We want to find, among 10 crystals that contain sodium, a crystal with a shear modulus of 6.40 GPa, allowing 1.00 GPa either way. The shear modulus is calculated for one candidate after another with SevenNet-l3i5 in SevenNet. The table below lists the mean nearest-neighbour distance of each candidate, taken from earlier calculations.

| candidate | structure | mean nearest-neighbour distance (Å) |
|---|---|---|
| NaHf2BiO6 | Fm-3m | 2.225 |
| Na6ZnAlSn | Cm | 2.971 |
| Na3CaYSe4 | P-43m | 2.823 |
| Na4Mg2SeS3 | P1 | 2.666 |
| NaBeAs | P6_3/mmc | 2.529 |
| Na3CaLuSe4 | P-43m | 2.786 |
| Na3AsS4 | P-43m | 2.438 |
| NaCl | rock salt | 2.846 |
| KNa2AsO4 | I-42m | 2.016 |
| Na2Ta2S5O | I4/mmm | 2.451 |

Among crystals that contain sodium, earlier results show that the shear modulus is mostly lower when the mean nearest-neighbour distance is larger. This guides our choice of candidate.

The first candidate is NaHf2BiO6, and its shear modulus comes out as 74.66 GPa.

Too high. The next candidate should have a larger mean nearest-neighbour distance, so we take Na6ZnAlSn, at 2.971 Å, and get 4.39 GPa.

A linear estimate from the last two results suggests a mean nearest-neighbour distance of about 2.950 Å. Among the crystals still left, NaCl is nearest, at 2.846 Å. Its result is 13.83 GPa.

The search is now finished, and it has not found the crystal we were after. From the rule behind the search and the values computed so far, the mean nearest-neighbour distance should fall between 2.846 Å and 2.971 Å. Checking the remaining candidates shows that none of them is in this range. The nearest result came from Na6ZnAlSn, at 4.39 GPa.